Which of 9 crystals that contain ruthenium has a Debye temperature of 283.05 K, within 6.00 K? To find out, I calculated the Debye temperature with SevenNet-l3i5 in SevenNet 0.13.0 for one candidate after another.

Each candidate's volume per atom is known from earlier calculations and is given in the following table.

| candidate | volume per atom (Å³) |
|---|---|
| Sr2CaRu3O9 (P4/mmm) | 12.472 |
| Ru2SiP (Pmc2_1) | 13.743 |
| FeRu2Bi (Heusler) | 15.997 |
| Sr2HfRuO6 (C2/m) | 13.226 |
| IrRuO4 (Cmmm) | 10.951 |
| Ni7PdPtRu3 (Pmmm) | 12.513 |
| HfRuSn2O6 (C2/m) | 13.061 |
| RbLaRu2O6 (P4/mmm) | 12.861 |
| Ni2RuSi6 (I4/mmm) | 13.917 |

Among crystals that contain ruthenium, the earlier calculations mostly pair a larger volume per atom with a lower Debye temperature. I applied this rule only to crystals that contain ruthenium when choosing the next candidate.

1. I started with Ru2SiP, whose Debye temperature came out as 388.80 K.
2. The value lies above the target, so I went on to FeRu2Bi, whose volume per atom is larger (15.997 Å³). It gave 82.26 K.
3. A linear estimate from the last two results points to a volume per atom of about 14.521 Å³. Among those left, Ni2RuSi6 with 13.917 Å³ comes closest, and its result was 318.30 K.

After three runs, I stopped the search without a match. Judging from the results so far and the rule that guided the search, the wanted crystal should have a volume per atom between 13.917 Å³ and 15.997 Å³, but none of the untried candidates lies in that range. The closest result was that of Ni2RuSi6, at 318.30 K.